At which share of Be replaced by Zn does the band gap of BeF2 (P6_222) come to 4.95 eV, give or take 0.20 eV? We answer this with r2SCAN runs in VASP. The available settings are limited to 0, 33.3, 66.7 and 100 %, and the answer must be sought among these.

First run at 33.3 %: 6.65 eV. That is too high, and one run doesn't show which way to go, so we tried 66.7 % next. It gives 5.59 eV. The linear estimate says about 87 %. We ran the nearest available setting, 100 %, and got 4.82 eV. This falls within the tolerance of the target, and the search ends after three runs.